**Finding the biaxial strain in the (001) plane at which Zn2CdS3 (I-4m2) reaches a given mean nearest-neighbour distance**

Consider Zn2CdS3 (I-4m2). Calculations with Stillinger-Weber in LAMMPS are used to find the biaxial strain in the (001) plane at which its mean nearest-neighbour distance equals 2.4003 Å, to within 0.0009 Å. Only the settings 0, +0.75, +1.5 and +2.25 % are open to calculation, so the search proceeds over this list alone.

We begin at +0.75 % and obtain 2.3885 Å. At this stage the value is too low. It is known that stretching a crystal usually moves its atoms apart, and so the setting +2.25 % should bring the value closer to the target. The run gives 2.4008 Å. This falls within the tolerance, and with it the search ends after two runs in all. By interpolation between the runs, the exact target of 2.4003 Å corresponds to about +2.189 %.